### Searching crystals of space group I-42d for a given density

Take 12 crystals of space group I-42d. We're looking for a density of 5.01 g/cm³, to within 0.08 g/cm³. We compute one candidate at a time, with PBE+D3(BJ) in CP2K. We don't have to calculate the mean atomic mass. It's already known for every candidate:

\begin{tabular}{lr}
\hline
candidate & mean atomic mass (u) \\
\hline
GaCuS2 & 49.3 \\
MgGeAs2 & 61.7 \\
CdSiAs2 & 72.6 \\
ZnSnAs2 & 83.5 \\
MgSiN2 & 20.1 \\
InAlSb2 & 96.3 \\
TlCuSe2 & 106.5 \\
SnS2 & 60.9 \\
InCuSe2 & 84.1 \\
LiGaTe2 & 83.0 \\
GaAgTe2 & 108.2 \\
GaCuSe2 & 72.8 \\
\hline
\end{tabular}

We look at earlier results for crystals of space group I-42d. Those with a higher mean atomic mass mostly show a higher density. So we choose with that in mind.

We start with InCuSe2. Its density comes out at 5.68 g/cm³. Too high. So next we want a lower mean atomic mass. That's CdSiAs2, at 72.6 u. It gives 5.01 g/cm³. That is within the tolerance of the target. So we have found it, after two runs.